At which share of Te replaced by Se does AlAgSiTe4 (I-4) have a band gap of 2.674 eV? A deviation of up to 0.050 eV is accepted. The search uses HSE06 calculations run in VASP 6.6.1. The geometries come from a prior relaxation with r2SCAN. Runs are possible only at the following settings: 0, 25, 50, 75 and 100 %.

At 50 %, the first run gives 2.541 eV. The value is too low. A single run cannot show the direction. So a second run is made at 75 %, giving 2.696 eV. This matches the target of 2.674 eV closely enough. The search ends. By interpolation, the setting for exactly 2.674 eV is about 71.5 %.